Question: at which strain along [010] under uniaxial stress does the volume per atom of SiO2 (C222_1) reach 16.13 Å³, within 0.03 Å³? Calculations with PET-OMat-S in UPET 0.3.1 answer it. Runs can be made only at 0, +1.5, +3 and +4.5 %. Settings in between cannot be run.

First run: 0 %, giving 15.64 Å³. Because stretching a crystal usually gives it more volume and the current value is too low, the next setting to try is +1.5 %. This yields 15.86 Å³. The last two runs define a straight line. It hits the target near +3.3 %. The run at +3 %, the nearest setting, gives 16.14 Å³. The tolerance is met. The search stops here.

For reference, all runs are shown below in order of execution.

| strain (%) | volume per atom (Å³) |
|---|---|
| 0 | 15.64 |
| 1.5 | 15.86 |
| 3 | 16.14 |